Finding the biaxial strain in the (110) plane at which BaCaTi2O6 (Fm-3m) reached a chosen band gap

I wanted to know at which biaxial strain in the (110) plane the band gap of BaCaTi2O6 (Fm-3m) would come to 1.71 eV, within 0.01 eV. This was worked out with PBEsol calculations in VASP 6.6.1. The only settings at which runs could be carried out were 0, +1, +2 and +3 %.

The search began at 0 %, with a result of 1.79 eV. The value from the first run was too high, and that run had been made at one end of the range of settings. This left only settings on one side, and of these +2 % was run next, giving 1.63 eV. A straight line through the last two runs reached the target at about +1.0 %. The nearest available setting was +1 %, which gave 1.71 eV. The result was within the tolerance, and the search ended here after three runs.